Calculations with LDA in SIESTA 5.4.2 are used, one candidate at a time, to find which of 11 films with (110) faces has a surface energy of 1.86 J/m² to within 0.07 J/m². Listed in the following table is the mean nearest-neighbour distance of each candidate, as obtained in earlier calculations.

```
candidate,crystal structure,film,mean nearest-neighbour distance (Å)
NiSi(110),P2_13,9.5 Å,2.2807
InSb(110),zinc blende,6.9 Å,2.8108
GaCuSe2(110),I-42d,5.9 Å,2.3694
FeSi2(110),fluorite,3.8 Å,2.2656
Fe2PdPt(110),Pmmm,4.3 Å,2.4744
MgAu(110),CsCl type,9.2 Å,2.7555
In(110),bcc,7.9 Å,3.1799
CaTe(110),rock salt,20.0 Å,3.0710
Al2PtRh(110),P4/mmm,4.4 Å,2.5408
Li2ZnGe(110),F-43m,4.3 Å,2.5285
NbO(110),Pm-3m,9.9 Å,2.0055
```

Within films with (110) faces, earlier results show that the surface energy is mostly lower where the mean nearest-neighbour distance is larger. This tendency guides the selection.

A first calculation for Li2ZnGe(110) yields 0.92 J/m². Too low a result points to a smaller mean nearest-neighbour distance, and NbO(110), at 2.0055 Å, is calculated next, yielding 3.08 J/m². According to a linear estimate from the last two results, the target lies at a mean nearest-neighbour distance of about 2.3009 Å. Among those left, NiSi(110) is nearest (2.2807 Å) and gives 1.47 J/m². The last two results, joined by a straight line, point to a mean nearest-neighbour distance of about 2.2140 Å. With 2.2656 Å, FeSi2(110) comes closest of the remaining candidates. Its result is 1.92 J/m². This crystal is therefore the one that was sought.